### Looking through crystals that contain oxygen for a set value of volume per atom

This search goes through 14 crystals that contain oxygen one at a time, calculating the volume per atom with PBE in VASP 6.6.1, until one reaches 9.64 Å³ within 0.60 Å³.

Below, for each candidate, is its mean atomic mass, which is known beforehand.

| candidate | mean atomic mass (u) |
|---|---|
| Nb5O (F-43m) | 80.1 |
| Al2O3 (P2_1/m) | 20.4 |
| Sn2Bi3O3 (I4/mmm) | 114.0 |
| Ba7O (R-3m) | 122.2 |
| Be3Te2O (P3m1) | 49.7 |
| Si3O (P6_3/mmc) | 25.1 |
| RbGaAsO4 (F-43m) | 42.0 |
| Ga2SnO2 (P3m1) | 58.0 |
| Bi5O2 (I4/mmm) | 153.8 |
| Ta2GeO (R-3m) | 112.6 |
| ScSi2O3 (I4/mmm) | 24.9 |
| SnO (P6/mmm) | 67.4 |
| Mg3Te2O (P4mm) | 57.4 |
| H11NO4 (P1) | 5.6 |

As a guide: in earlier results for crystals that contain oxygen, a higher mean atomic mass usually came with a larger volume per atom.

First up is Si3O, which gives 13.13 Å³.

Since that is too high, H11NO4 is run next for its lower mean atomic mass (5.6 u). It gives 9.94 Å³.

This is the crystal we were looking for, so the search stops here.